Here it is shown how the pressure can be found at which the minimum direct gap of SrBi2O6 (P-31m) equals 3.776 eV to within 0.010 eV. Each run is a calculation with PBE0 in VASP. The crystal structures used here had been relaxed beforehand with a different method, r2SCAN. Runs are restricted to a fixed set of settings, namely 0, 3, 6, 9 and 12 GPa.

At 12 GPa, the first run gives 3.889 eV. The first run was made at an end of the range, and the value obtained was too high. Only the settings on one side therefore remain, so 6 GPa is tried next. It gives 3.782 eV. This is within the tolerance, so the search is complete.